Finding the strain along [001] under uniaxial stress that gives LaTiAlPbO6 (F-43m) a target band gap

This work finds, by PBE calculations with Quantum ESPRESSO 7.5, the strain along [001] under uniaxial stress for which the band gap of LaTiAlPbO6 (F-43m) equals 2.50 eV to within 0.01 eV. Crystal structures were relaxed beforehand with PBEsol. Within this study, simulations are restricted to 0, +1, +2 and +3 %.

At +3 %, the initial calculation yields 2.46 eV.

Here the first setting, taken from one end of the range, gave too low a result. Consequently, the search moves to +2 %, which gives 2.50 eV.

Agreement with the target of 2.50 eV is within the tolerance, which concludes the search after two runs.